Goal: a density of states near the Fermi level of 0.44 states/eV per atom, within 0.03 states/eV per atom, among 15 crystals that contain niobium. Method r2SCAN+D3(BJ), program VASP 6.6.1, one crystal per run.

Candidates with their mean nearest-neighbour distance, as calculated before:

| candidate | mean nearest-neighbour distance (Å) |
|---|---|
| NbSnSe2S2 (P3m1) | 2.59 |
| NbWTe2Se2 (P3m1) | 2.63 |
| NbPt2Te3Se3 (P3m1) | 2.62 |
| NbSnS4 (P3m1) | 2.52 |
| NbPtTe4 (P2/m) | 2.73 |
| Nb2PdSe3S3 (Cm) | 2.44 |
| Nb2WS6 (P-6m2) | 2.45 |
| TaNbTe2Se2 (P3m1) | 2.66 |
| HfNbS4 (P-3m1) | 2.50 |
| NbAlAs2Cl2 (P2/m) | 2.52 |
| NbSbS4 (Cm) | 2.48 |
| Nb2CS2 (R-3m) | 2.33 |
| NbTeS (P-6m2) | 2.64 |
| NbPtTe2Se2 (Pm) | 2.61 |
| NbAsS4 (Cm) | 2.36 |

For crystals that contain niobium, earlier results give a trend: where the mean nearest-neighbour distance is larger, the density of states near the Fermi level is mostly higher. The choice of candidates follows this.

Began with Nb2PdSe3S3, which gives 0.15 states/eV per atom.

To bring the result up, NbSnSe2S2 is calculated next, with a larger mean nearest-neighbour distance of 2.59 Å. It gives 0.39 states/eV per atom.

From the last two results, linearly, target at mean nearest-neighbour distance ≈ 2.62 Å. NbPt2Te3Se3 comes closest with 2.62 Å and gives 0.44 states/eV per atom.

This is the crystal sought. Search closed.